The question was which of these 13 films that contain indium has an ionisation energy of 5.32 eV, give or take 0.08 eV. I ran the candidates one by one with PBE in Quantum ESPRESSO.

From earlier calculations, the candidates have the following band gaps.

```
candidate	crystal structure	film	band gap (eV)
GaIn5As6(010)	Cm	6.5 Å	0.6
In2CO(11-20)	P3m1	3.7 Å	0.4
In2S3(10-11)	R-3c	8.2 Å	1.4
CuInS2(11-20)	P3m1	5.9 Å	0.5
Ga4InP5(100)	Imm2	7.9 Å	1.3
GaIn4Sb5(010)	Cm	9.3 Å	0.7
AlGaInAs3(010)	Cm	6.2 Å	0.5
GaIn2P3(100)	I-4m2	8.2 Å	1.2
ScIn3O6(0001)	–	10 Å, Sc at the surface	1.9
In5AsP4(11-20)	R3m	4.2 Å	1.8
Sc3AlInN5(010)	Imm2	9.0 Å	1.2
GaInP2(100)	Pmn2_1	4.0 Å	2.0
InCuTe2(11-20)	P3m1	8.8 Å	0.3
```

For films that contain indium, earlier results show a clear trend. A larger band gap usually means a higher ionisation energy. So I picked candidates with that in mind.

1. I started with GaIn4Sb5(010), which gave 4.57 eV.
2. That falls short. A crystal with a larger band gap should help, so I ran Ga4InP5(100), whose band gap is 1.3 eV. It gave 5.35 eV.

That matches 5.32 eV within the tolerance. This is the one. It took two runs.